At which biaxial strain in the (100) plane does the mean nearest-neighbour distance of MoP2 (Cmc2_1) come to 2.275 Å, within 0.002 Å? This was determined from r2SCAN+rVV10 calculations in the unnamed plane-wave code. Only the settings -2, -1, 0, +1 and +2 % are accessible in the present set of runs.

A first calculation at 0 % results in 2.265 Å.

At this stage the result was too low. It is known that stretching a crystal usually moves its atoms apart, so +2 % was chosen next, giving 2.287 Å.

At +1 %, the setting closest to the linear estimate of +0.9 %, the result is 2.276 Å.

No further settings were tried, as this value falls within the tolerance. The search thus required three runs.